The question addressed here is at which share of Zn replaced by Mg the volume per atom of Zn3CdSe4 (P-43m) reaches 24.39 Å³, within 0.10 Å³, and calculations with SIESTA at the WC level are used to answer it. Calculations are available only at 0, 33.3, 66.7 and 100 %, so the answer has to be drawn from these settings.

The opening run is made at 66.7 % and returns 26.30 Å³.
This value is too high, and since a single run cannot show which direction to take, a second run is made at 33.3 %, giving 25.35 Å³.
The previous step fell short, though in the correct direction, and a run at 0 % beyond it gives 24.41 Å³.
This lies within the tolerance, and the search ended there.